### Search over uniaxial strain along y for the target band gap of Ga2O3 (corundum)

This entry tracks a search for the uniaxial strain along y that brings the band gap of Ga2O3 (corundum) to 3.54 eV, within 0.02 eV, using r2SCAN calculations in the unnamed code. Calculations are available only at the following settings: -1.41, -1.12, 0 and +2.27 %.

A first calculation at -1.12 % yields 3.67 eV. That is too high, and one run alone does not show which way to move, so a second run was made at -1.41 %. It gives 3.70 eV.

From the last two runs, a linear estimate places the target at about +0.14 %. At 0 %, the closest available setting, the result is 3.55 eV. At 0 % the result is 3.55 eV, close enough to 3.54 eV. The search took three runs.